### Candidates among crystals that contain arsenic for a required estimated Vickers hardness

An estimated Vickers hardness of 4.44 GPa, to within 0.10 GPa, is sought among 10 crystals that contain arsenic. One candidate at a time is calculated with PBE+D4 in CP2K 2026.2. The mean nearest-neighbour distance of each candidate is known from earlier calculations and is listed in the following table.

| candidate | mean nearest-neighbour distance (Å) |
|---|---|
| Al3SbAs2 (I-4m2) | 2.50 |
| In3AsP2 (I-4m2) | 2.58 |
| Al3AsP2 (Imm2) | 2.38 |
| In3AsP2 (Imm2) | 2.57 |
| Al3AsP2 (I-4m2) | 2.38 |
| AlIn2AsP2 (P3m1) | 2.50 |
| Al2AsP (R3m) | 2.39 |
| In3SbAsP (Cm) | 2.62 |
| In4SbAsP2 (P-4m2) | 2.62 |
| Al3InSb2As2 (Amm2) | 2.56 |

Earlier results for crystals that contain arsenic show that a larger mean nearest-neighbour distance mostly goes with a lower estimated Vickers hardness. This is used to guide the choice of candidates.

The search is begun with Al3AsP2 (Imm2), for which 6.98 GPa is obtained.

As the value lies above the target, In3AsP2 (Imm2) is selected, having a larger mean nearest-neighbour distance of 2.57 Å. It gives 4.40 GPa.

The search is ended here, since this crystal is the one sought. It was found after two runs.